The aim is to find the strain along [111] under uniaxial stress at which ZnTe (zinc blende) has a transverse strain of 0.216 %, to within 0.040 %. The runs use LDA in SIESTA 5.4.2. Only a fixed set of settings can be run here: -1.6, -0.8, +0.8 and +1.6 %.

Run one is at −1.6 % and yields 0.449 %. We are too high at the moment. Since a crystal that is stretched in one direction usually shrinks across it, +0.8 % is the sensible next step. It comes out at −0.216 %. Going by a straight line through the last two results, the target should be near −0.76 %. At −0.8 %, the nearest setting, we get 0.220 %. Good enough. The search is finished.